## Tuning the volume per atom of PbSe (rock salt) by strain along [001] under uniaxial stress

At which strain along [001] under uniaxial stress does the volume per atom of PbSe (rock salt) come to 29.00 Å³, within 0.07 Å³? We answer this with PBEsol calculations in VASP 6.6.1. Runs are available at 0, +1.5, +3 and +4.5 % and at no other setting.

A first calculation at 0 % gives 28.41 Å³.

With the value too low, the study turns to the side that the physics favours, because stretching a crystal usually gives it more volume. It runs +1.5 % and obtains 28.77 Å³.

A straight line through the last two runs reaches the target at about +2.5 %. The nearest available setting, +3 %, gives 29.13 Å³.

Settings +1.5 % and +3 % are neighbours, and their results enclose the target of 29.00 Å³. Neither result lies within the tolerance, so the search stops without a match. The nearest result belongs to +3 % (29.13 Å³), and a straight line between the two reaches 29.00 Å³ at roughly +2.5 %.